Among 16 crystals that contain tin, we look for one whose shear modulus comes to 74 GPa, with a tolerance of 3 GPa. We compute the shear modulus candidate by candidate, using MACE-MPA-0 in MACE 0.3.16. Earlier calculations supply the formation energy for all candidates, and I list them here.

```
candidate            formation energy (eV/atom)
RbSn2Sb3O12 (R-3)                        -1.513
SnPbB2O6 (R-3)                           -2.138
ScInSiSnO7 (P1)                          -2.475
Ba3TiSn2O9 (P4/mmm)                      -2.615
LaSnB12 (P4/mmm)                         -0.219
Zr3GeSn2 (Cm)                            -0.461
Si18GeSn (Cm)                             0.034
TiSi2SnO8 (Immm)                         -2.538
HfVSn2S8 (C2/m)                          -0.745
Mg2SiSnN4 (I-4)                          -0.780
CoCuSn8 (C222)                           -0.017
SrSn2PbO6 (P4/mmm)                       -1.924
Au2SnBi (P-6m2)                          -0.125
Si11Sn (P3m1)                             0.056
AgAu3Sn4 (Pmma)                          -0.131
Ti2Sn3O10 (Cmmm)                         -2.342
```

Earlier results show a trend for crystals that contain tin. When their formation energy is higher, their shear modulus is mostly lower, so I let this guide the choice.

The first candidate is Si11Sn, and its shear modulus is 43 GPa. With the result below the target, we turn to a lower formation energy. The candidate Mg2SiSnN4 has a formation energy of -0.780 eV/atom and gives 74 GPa. The search stops here, after two runs, because this crystal meets the target closely enough.